The aim is to find the biaxial strain in the (0001) plane at which the volume per atom of GaIn3Te2S2 (P3m1) equals 29.445 Å³ to within 0.050 Å³. Calculations were performed with r2SCAN+D3(BJ) in VASP. Calculations are available only at -0.75, 0, +0.75 and +1.5 %.

Starting at 0 %, the calculation gives 29.720 Å³.

Because stretching a crystal usually gives it more volume and the present value is too high, setting −0.75 % was taken next. It gave 29.413 Å³. This meets the target within the tolerance, so the search terminates.